The question is at which strain along [010] under uniaxial stress the volume per atom of RbAgAu6S4 (Cm) reaches 28.07 Å³, within 0.03 Å³. Calculations with PBE in GPAW 26.7.0 answer it. Only the settings -2, -1, 0, +1 and +2 % are available for runs.

A first run at 0 % gives 27.92 Å³. The last result was too low. It follows from physics that stretching a crystal usually gives it more volume. The search accordingly proceeds to +2 %. The run gives 28.20 Å³.

A linear estimate from the last two runs gives about +1.1 %. The closest setting available is +1 %. The run there gives 28.06 Å³. This lies within the tolerance. The search ends after three runs.

The table below lists all runs described above, in the order in which they were made.

```
strain (%)  volume per atom (Å³)
0                          27.92
2                          28.20
1                          28.06
```